We searched for the strain along [110] under uniaxial stress that brings the volume per atom of Ba2Hf2SO5 (I4/mmm) to 16.39 Å³ within 0.01 Å³, using SevenNet-0 in SevenNet 0.13.0. The possible settings are -2.25, -1.5, -0.75 and 0 %, and no others.

The first run, at 0 %, gives 16.44 Å³. The current value is too high. Stretching a crystal usually gives it more volume, so -1.5 % is the next choice, and it gives 16.33 Å³.

A linear estimate from the last two runs puts the target at about -0.68 %, so we run the closest setting, -0.75 %, and get 16.39 Å³. That matches 16.39 Å³ within tolerance, so the search stops here, after three runs.